Using SevenNet-l3i5+D3(BJ) in SevenNet, I searched for the share of Si replaced by Ti that brings the lattice parameter c of SiO2 (P6_3/mmc) to 9.1489 Å, within 0.0500 Å. The settings are limited to 0, 25, 50, 75 and 100 %, so any run has to use one of them.

I began with a run at 100 % and got 9.6877 Å.

The first run, made at the limit of the available settings, produced a value that was too high. All remaining candidates therefore lay on one side of it, and of these I took 50 %, which gave 9.1582 Å. Since this lies within the tolerance, no further runs were needed. The search took two runs in total.